In this example we search for a value of the biaxial strain in the (0001) plane. At that value, the mean nearest-neighbour distance of Li2ZrTeO6 (R3) should be 1.933 Å, give or take 0.001 Å. We use r2SCAN+D3(BJ)-ATM+SOC in the unnamed plane-wave code for every run. Keep in mind that only a few settings are available. They are -1.6, -0.8, 0, +0.8 and +1.6 %.

At +1.6 %, the first calculation yields 1.956 Å. The current value is too high. Here the physics helps, since stretching a crystal usually moves its atoms apart. The next setting is therefore +0.8 %. It gives 1.950 Å.

A straight line through the two latest points crosses the target at roughly −1.47 %. So we go to −1.6 %, the nearest setting. This gives 1.933 Å. The result is close enough to the target of 1.933 Å. We can stop the search now.